I searched 14 crystals that contain antimony for a band gap of 0.416 eV within 0.050 eV. The band gap of each candidate was computed individually with PBE+D3 in SIESTA. The structures used here had previously been relaxed with PBEsol.

Below, each candidate is listed with its mean atomic mass, which is already known.

| candidate | structure | mean atomic mass (u) |
|---|---|---|
| Al3InSb2As2 | C2 | 73.64 |
| GaAlSb2 | P3m1 | 85.06 |
| GaIn5Sb6 | Pm | 114.53 |
| Ga6SbAs2P3 | Cm | 65.24 |
| In5BiSb4 | R3m | 127.01 |
| SbPO4 | P2_1/m | 36.12 |
| Al4GaSb3P2 | R3m | 60.49 |
| Ga3SbAsP | Imm2 | 72.80 |
| Al3Ga2SbAs4 | R3m | 64.18 |
| In5SbAs4 | I-4m2 | 99.55 |
| In5Sb2P3 | I-4m2 | 91.05 |
| ZnSnSb2 | I-42d | 106.90 |
| Ga5SbAs4 | Imm2 | 77.01 |
| AlGaSbAs | Pmm2 | 73.35 |

The choice was guided by earlier results for crystals that contain antimony, in which a higher mean atomic mass mostly came with a smaller band gap. A first calculation for AlGaSbAs gave 0.278 eV. As the result was below the target, the next candidate needed a lower mean atomic mass. Ga3SbAsP, with 72.80 u, gave 0.437 eV. This crystal is the one that was sought, and the search ended after two runs.